**The minimum direct gap of crystals that contain zinc and the search for a wanted value**

The aim of this search is to find which of 9 crystals that contain zinc has a minimum direct gap of 1.396 eV, within 0.070 eV. The minimum direct gap is calculated with PBEsol in GPAW for one candidate at a time.

Earlier calculations provide the volume per atom of each candidate, and the table below summarises them.

| candidate | volume per atom (Å³) |
|---|---|
| Zn4Se3S (P3m1) | 21.57 |
| Zn2SeS (Pmn2_1) | 20.71 |
| ZnSiO3 (R3m) | 9.47 |
| ZnCd3Se2S2 (Cm) | 24.83 |
| ZnSiN2 (R-3m) | 8.56 |
| ZnHgS2 (P-4m2) | 22.19 |
| Zn2InAgTe4 (I-42m) | 30.19 |
| Zn2SeS (R3m) | 20.72 |
| ZnCd3S4 (Cm) | 23.17 |

Earlier results suggest a useful rule for crystals that contain zinc: where the volume per atom is larger, the minimum direct gap is mostly smaller. The search followed this rule in choosing candidates.

The first calculation is made for ZnHgS2 and gives 0.512 eV.

With the result too low, ZnSiO3 is chosen next for its smaller volume per atom of 9.47 Å³. It gives 2.366 eV.

With the result too high, Zn2SeS (Pmn2_1) is chosen next for its larger volume per atom of 20.71 Å³. It gives 1.537 eV.

Since the result lies above the target, the next candidate should have a larger volume per atom. This is Zn4Se3S, with 21.57 Å³, and its calculation gives 1.346 eV.

This crystal is therefore the one that was sought, found after four runs.